# Finding the strain along [100] under uniaxial stress at which Ta2Nb2AsP3 (Pmm2) reaches a target transverse strain

Using r2SCAN in VASP, we search for the strain along [100] under uniaxial stress at which the transverse strain of Ta2Nb2AsP3 (Pmm2) equals 0.3 % to within 0.1 %. The calculations, however, can be carried out only at -2.4, -1.2, +1.2 and +2.4 %, so any answer has to come from among these settings.

Starting at +2.4 %, we obtain -0.7 %. We know that a crystal that is stretched in one direction usually shrinks across it. With the current value too low, this points us toward -1.2 %, and the run there gives 0.4 %. This meets the target of 0.3 % within the tolerance, which brings the search to an end. If we interpolate between the runs, the value of exactly 0.3 % corresponds to about -0.87 %.